To find where the minimum direct gap of BaLiF3 (cubic perovskite) comes to 6.48 eV, within 0.01 eV, we vary the strain along [001] under uniaxial stress and calculate each setting with LDA in SIESTA 5.4.2. We can compute the crystal only at 0, +1, +2 and +3 %.

The first run, at +1 %, gives 6.56 eV. Too high. To find the direction, we add a run at +2 % and obtain 6.48 eV. That is within the tolerance, so the search stops here.